The aim is to find the biaxial strain in the (001) plane at which the mean nearest-neighbour distance of Zn3CdO4 (Cm) equals 2.0139 Å, within a tolerance of 0.0009 Å. The calculations use PBEsol in VASP 6.6.1. The set of settings at which calculations were possible is limited to 0, +1.2, +2.4 and +3.6 %.

Calculated at 0 %, the value is 1.9956 Å. The search has so far produced a value that is too low. As stretching a crystal usually moves its atoms apart, the next run is made at +2.4 %, which returns 2.0086 Å. A straight line through the preceding two runs meets the target at approximately +3.4 %. Since +3.6 % is the nearest setting available, the calculation is made there, giving 2.0144 Å. The target is thus reached within the tolerance, and the search ends here.